**Which pressure gives NbB2 (P6/mmm) the wanted shear modulus**

The question for NbB2 (P6/mmm) is which pressure gives a shear modulus of 210.19 GPa within 1.00 GPa. Runs with PET-OMAD-S in UPET settle it. The setting can take the values 0, 2, 4, 6 and 8 GPa, and runs at intermediate settings are not possible.

Starting from 0 GPa, the calculation returns 184.13 GPa.

Run one was made at the edge of the available settings. Its value was too low, which leaves settings on one side only. Setting 2 GPa comes next and gives 188.21 GPa.

Going further in the same direction, the run at 6 GPa gives 203.44 GPa.

Drawing a straight line through the last two points gives about 7.8 GPa. The nearest setting we can use, 8 GPa, yields 209.92 GPa.

That meets the target of 210.19 GPa within the tolerance. The search ends after four runs.